# Picking one of the crystals that contain lutetium by its minimum direct gap

The search covers 9 crystals that contain lutetium, looking for a minimum direct gap of 2.846 eV within 0.080 eV. I calculated the minimum direct gap for one candidate at a time, with optB88-vdW in CP2K 2026.2.

Here is the mean nearest-neighbour distance of each candidate, taken from earlier calculations:

```
candidate     structure  mean nearest-neighbour distance (Å)
CsLuCdSe3          Cmcm                                2.846
LuGaN2             R-3m                                2.249
CaLuScTe2Se2       P2/m                                2.806
LuGaO3               R3                                2.025
Lu2Si2O7           C2/m                                1.742
LuPbAsI2          P-6m2                                3.073
LuTlS2             R-3m                                2.834
Lu2O3               R3m                                2.167
CsLuCdTe3          Cmcm                                3.055
```

Earlier results for crystals that contain lutetium show that those with a larger mean nearest-neighbour distance mostly have a smaller minimum direct gap. That gives a sensible way to choose which candidate to try.

The search begins with Lu2Si2O7. Its minimum direct gap is 4.778 eV. Too high, so the next choice is a crystal whose mean nearest-neighbour distance is larger. That is LuGaN2, at 2.249 Å, and it comes out at 1.538 eV. From a linear estimate based on the last two results, a mean nearest-neighbour distance of about 2.044 Å is needed. Among the remaining crystals LuGaO3, at 2.025 Å, is nearest to that. It gives 2.893 eV. This is close enough to the target of 2.846 eV, so the search ends here, after three runs.